### On the pressure required for a given volume per atom of SnGeSiC (Cm)

The aim is to find the pressure at which the volume per atom of SnGeSiC (Cm) equals 15.993 Å³, within a tolerance of 0.200 Å³. The calculations use PBEsol in GPAW 26.7.0. The set of settings at which calculations were possible is limited to 0, 5, 10 and 20 GPa.

A first run is made at 0 GPa, giving 17.953 Å³.

Given that the present result is too high, and given that pressure lowers the volume per atom, the appropriate next setting is 5 GPa. It gives 16.904 Å³.

A straight line through the preceding two runs meets the target at approximately 9.3 GPa. Since 10 GPa is the nearest setting available, the calculation is made there, giving 16.119 Å³.

The target is thus reached within the tolerance, and the search ends here.